This search uses PBEsol in the unnamed plane-wave code to find out at which pressure the minimum optical phonon frequency of RhIrO4 (Cmmm) comes to 138.64 cm⁻¹, within 2.00 cm⁻¹. The available settings are limited to 0, 4, 8, 12 and 16 GPa.

First up is 0 GPa, giving 158.32 cm⁻¹. Run one used an extreme setting, and its value was too high. That leaves settings on one side only, and 4 GPa comes next, giving 148.76 cm⁻¹.

The last two runs, joined by a straight line, suggest about 8.2 GPa. At 8 GPa, the nearest setting on offer, the result is 138.43 cm⁻¹. Close enough to 138.64 cm⁻¹, so no further runs are needed.

The table below lists every run described above, in the order in which it was made.

```
pressure (GPa)  min. optical phonon at Γ (cm⁻¹)
0                                        158.32
4                                        148.76
8                                        138.43
```